Setting the minimum direct gap of AlGaInN3 (P3m1) by strain along [0001] under uniaxial stress

The aim is to find the strain along [0001] under uniaxial stress at which AlGaInN3 (P3m1) has a minimum direct gap of 1.47 eV to within 0.02 eV, using HSE06@PBE in GPAW 26.7.0. The crystal structures had been relaxed beforehand with PBEsol. Calculations can only be run at the following settings: 0, +1.2, +2.4 and +3.6 %.

At 0 % the result is 1.56 eV.

Starting from an extreme setting gave a value above the target. That leaves only the settings on one side, and +2.4 % comes next, at 1.35 eV.

Drawing a straight line through the last two results suggests about +1.0 %. The nearest setting we can use is +1.2 %, giving 1.46 eV.

That falls within the tolerance, which ends the search after three runs.